### Finding the biaxial strain in the (0001) plane that gives MgZn3O4 (P3m1) the wanted strain normal to the plane

This page tracks a search: what biaxial strain in the (0001) plane brings the strain normal to the plane of MgZn3O4 (P3m1) to 1.120 %, to within 0.100 %? The calculations use LDA in SIESTA 5.4.2. We can run the calculations only at -1, -0.5, +0.5 and +1 %.

The first run, at +1 %, gives -1.288 %. With the value too low, we turn to +0.5 %, because a crystal that is stretched in a plane usually gets thinner across it. This run gives -0.629 %.

The linear estimate from the last two runs points to about -0.83 %, so we run the nearest setting, -1 %, and get 1.177 %. The result falls within the tolerance, and we stop after three runs.

All runs from this page appear in the following table in the order in which they were made.

| strain (%) | normal strain (%) |
|---|---|
| 1 | -1.288 |
| 0.5 | -0.629 |
| -1 | 1.177 |